The question was at which strain along [100] under uniaxial stress the uniaxial stress of AlClO (Pmmn) would reach 3.51 GPa, within 0.40 GPa, and we answered it with PBE+D3(BJ) calculations in VASP. Only the settings -2, -1, +1 and +2 % are admissible for the calculations.

To begin with we ran at +1 %, and the result was 1.75 GPa.

At this point the value was too low. We knew that more stretching needs more tensile stress, so we moved to +2 %, which gave 3.38 GPa. That was within the tolerance, so we stopped there.